Finding the biaxial strain in its plane at which ZrSnSe2S2 (single layer) has a given mean nearest-neighbour distance

We want the mean nearest-neighbour distance of ZrSnSe2S2 (single layer) to be 2.6075 Å, within 0.0007 Å. The question is which biaxial strain in its plane gives this. Calculations with r2SCAN in VASP 6.6.1 answer it. Calculations are available only at -1, -0.5, 0, +0.5 and +1 %.

We start at 0 %. The result is 2.6019 Å. The value so far is too low. We know that stretching a crystal usually moves its atoms apart. So the next setting is +0.5 %, on the side this points to. It gives 2.6059 Å. The last step went the right way, but not far enough. So the next run is at +1 %, further on. It gives 2.6092 Å. Compare the neighbouring settings +0.5 % and +1 %. One result lies above 2.6075 Å and one below. Neither is within the tolerance, so no setting fits. The nearer result belongs to +0.5 %: 2.6059 Å. A straight line between them meets the target at about +0.74 %.